This section determines which biaxial strain in the (001) plane brings the minimum direct gap of Zn3Cd2TeSe4 (Imm2) to 0.41 eV within 0.01 eV, using PBE in Quantum ESPRESSO 7.5. Calculations are available only at -3, -1.5, 0, +1.5 and +3 %.

Beginning at +1.5 %, the calculation returns 0.48 eV. The result lies above the target. To find out which way to move, a second run is made at 0 %, giving 0.45 eV.

A straight line through the previous two results crosses the target at about -2.0 %. Taking the nearest available setting, -1.5 %, yields 0.41 eV. This meets the target 0.41 eV within the tolerance, and no further run is needed.